For Al2GaInO6 (Cm), the volume per atom depends on the biaxial strain in the (100) plane. Runs with SevenNet-l3i5 in SevenNet are used to find where it equals 11.17 Å³, within 0.03 Å³. The available runs are limited to -3, -1.5, 0, +1.5 and +3 %.

We begin at +1.5 %. The result is 11.31 Å³.

At this stage the value is too high. Because stretching a crystal usually gives it more volume, the search moves to 0 %. The result is 11.18 Å³.

This lies within the tolerance. The search ends here.